This report tracks a search for the biaxial strain in the (111) plane that brings the static permittivity of CdF2 (fluorite) to 8.87 within 0.02, using PBE in VASP 6.6.1. The available settings are limited to -2, -1, 0, +1 and +2 %.

Run 1 at 0 % gives 9.07. This is too high, and one run does not show which way to go, so a second run follows at -2 %. It gives 8.86. The target, 8.87, is met within tolerance. Search complete. Exactly 8.87 would follow at about -1.90 %, interpolating between the runs.